This section asks what pressure brings the minimum direct gap of ZrGeO4 (I-4m2) to 4.201 eV. A tolerance of 0.020 eV applies, and the calculations use r2SCAN in GPAW. The crystal structures were relaxed beforehand with PBEsol. Calculations are available only at 0, 2, 4, 6 and 8 GPa.

A first run at 0 GPa gives 3.927 eV. The first run used an extreme setting, and its value was too low. Only settings on one side therefore remain. The next run uses 4 GPa. It gives 4.120 eV. A linear estimate from the last two results points to about 5.7 GPa. The closest setting that can be used is 6 GPa. It yields 4.211 eV. This result is within the tolerance. No further run is needed.